### Birefringence of Al2O3 (R-3) as a function of strain along [0001] under uniaxial stress

The task is to find the strain along [0001] under uniaxial stress at which the birefringence of Al2O3 (R-3) reaches -0.0455, within 0.0010. PBE+D3(BJ) calculations in the unnamed code provide the answer. We can run calculations only at -1, 0, +1 and +2 %.

At -1 %, the first run yields -0.0481.

The first run takes the outermost setting and undershoots the target. With settings available on one side only, 0 % comes next and produces -0.0424. This search ends without a qualifying setting. The neighbouring settings -1 % and 0 % bracket the target of -0.0455, and neither falls within the tolerance. The closest result belongs to -1 %, at -0.0481. Linear interpolation between the two results gives about -0.5 % for the target.